To find the pressure that brings the lattice parameter a of SrZn2Ge2 (I4/mmm) to 4.329 Å within 0.002 Å, a series of PBEsol calculations was run in SIESTA. Calculations are, however, available only at 0, 0.5, 1 and 1.5 GPa, so the answer must be drawn from these settings alone.

At 1.5 GPa, the calculation yields 4.298 Å. Because pressure usually shortens the lattice parameters, a value that is too low indicates which side of the range to explore. The next run, at 1 GPa, yields 4.307 Å. A straight line through the last two runs reaches the target at about −0.22 GPa. The nearest available setting is 0 GPa, which gives 4.329 Å. As this is within the tolerance of the target, the search is complete, having required three runs in all.